Among 11 crystals of three elements, one with a transverse speed of sound of 2.64 km/s, within 0.20 km/s, was sought. The transverse speed of sound was calculated for one candidate at a time with tblite at the GFN1-xTB level.

The mean atomic mass, already known for each candidate, is listed in the following table.

```
candidate,structure,mean atomic mass (u)
B3P2N,P3m1,18.1
AlGa2P3,I-4m2,43.2
Al2AsP,R3m,40.0
In7AsP6,Cm,76.0
Al8As5P3,Pm,42.7
TaNbW12,Cmmm,177.1
B4P3N,P6_3mc,18.8
TiRu3O8,C2/m,39.9
Al3In4P7,R3m,54.1
AlB5P6,Cm,22.2
Si2GeSn3,P3m1,80.8
```

Since, for crystals of three elements, a higher mean atomic mass has mostly been accompanied by a lower transverse speed of sound in earlier results, candidates are chosen with this in view.

The search was started with AlGa2P3. Its transverse speed of sound was found to be 3.42 km/s. A result above the target was obtained, so Al3In4P7 was selected, having a higher mean atomic mass of 54.1 u. The calculation gave 2.76 km/s. This crystal is therefore the one that was sought, and the search is ended.